A target minimum direct gap among crystals of space group Cmcm that contain oxygen

Calculations with PBEsol in Quantum ESPRESSO are used to find which of 9 crystals of space group Cmcm that contain oxygen has a minimum direct gap of 5.574 eV, within 0.200 eV. They are made for one candidate at a time.

Previous calculations provide the mean nearest-neighbour distance for all candidates. They are shown in the table that follows.

```
candidate	mean nearest-neighbour distance (Å)
NaH2IO2	1.9138
SrHfO3	2.1740
Li2SO4	1.6302
CaTi2PbO6	2.0683
MgGeO3	1.9371
Li2TeO4	1.8855
Li4TiO4	1.8770
TlCuO	2.1535
SrCaTi2O6	2.0563
```

Among crystals of space group Cmcm that contain oxygen, a larger mean nearest-neighbour distance has mostly gone together with a smaller minimum direct gap in earlier results, and the search makes use of this.

The first candidate is CaTi2PbO6, whose minimum direct gap comes out as 1.177 eV.

To bring the value up, we move to a smaller mean nearest-neighbour distance and take Li2SO4, at 1.6302 Å. The calculation gives 6.549 eV.

Since the value is too high, the next candidate is Li4TiO4, with a larger mean nearest-neighbour distance of 1.8770 Å. Its result is 4.708 eV.

At this point the search ends without a match. The results so far, together with the rule that guided the search, indicate that the crystal we want should have a mean nearest-neighbour distance between 1.6302 Å and 1.8770 Å. None of the untried candidates falls in that range. The closest result came from Li4TiO4, at 4.708 eV.